This search determines the pressure that brings the lattice parameter c of TaNb2VN4 (Pmm2) to 4.968 Å, within 0.003 Å. Calculations use PET-MAD-S 1.6 and are performed in UPET 0.3.1. Runs are available only at the following settings: 0, 3, 6 and 9 GPa.

The initial calculation at 0 GPa yields 5.021 Å. Because pressure usually shortens the lattice parameters, and the value obtained so far is too high, the search moves to 3 GPa. This run gives 5.004 Å.

From a linear estimate the target lies at about 9.4 GPa. At 9 GPa, the nearest available setting, the value is 4.968 Å. The result agrees with the target of 4.968 Å within the tolerance. The search is complete after three runs.

The table records each run in the sequence in which it was performed.

```
pressure (GPa)  c (Å)
0               5.021
3               5.004
9               4.968
```